**Screening crystals that contain cadmium for a wanted minimum direct gap**

Here the search is over 11 crystals that contain cadmium for a minimum direct gap of 3.18 eV, allowing 0.09 eV. The calculations are done one at a time with mBJ in VASP 6.6.1. All structures used here come from an earlier relaxation with PBEsol.

The table below lists the mean atomic mass of each candidate, which is known in advance.

```
candidate    structure  mean atomic mass (u)
SrCd2As2         P-3m1                  92.5
Cd2HgTe2Se        P3m1                 126.6
Cd2HgTe2Se        Imm2                 126.6
ZrCdO3             R3c                  50.3
Cd4Hg4SeS7          Pm                  97.2
Zn5CdSe3S3          Cm                  64.4
Na2CdSe2          Ibam                  63.3
Cd4HgS5           P3m1                  81.1
CdTiO3            R-3c                  41.7
CdPb3Te2Se2        R3m                 143.4
HgCdSe2          P-4m2                 117.7
```

For crystals that contain cadmium, earlier results show that those with a higher mean atomic mass mostly have a smaller minimum direct gap. That helps decide which candidate to try next.

Starting with CdPb3Te2Se2, the calculated minimum direct gap is 1.15 eV. The value is below the target. A crystal with a lower mean atomic mass is needed, so I took SrCd2As2 (mean atomic mass of 92.5 u), and it gives 1.13 eV. Against the trend, SrCd2As2 ends up further from the target. That means the mean atomic mass does not account for everything. Since the result is too low, I moved to a crystal with a lower mean atomic mass, namely CdTiO3 (41.7 u), which gives 3.17 eV. So this is the one, and the search ends after three runs.